Volume per atom of VMoS4 (P-6m2) as a function of biaxial strain in the (0001) plane

For VMoS4 (P-6m2), which biaxial strain in the (0001) plane gives a volume per atom of 16.836 Å³, within 0.040 Å³? Each run is a PBE+D3(BJ) calculation in VASP. The calculations can be done at 0, +1, +2 and +3 % and at no other setting.

At +1 %, the first run gives 17.132 Å³.
Because stretching a crystal usually gives it more volume and the current value is too high, the next setting to try is 0 %. This yields 16.852 Å³.
This lies within the tolerance. The search ends.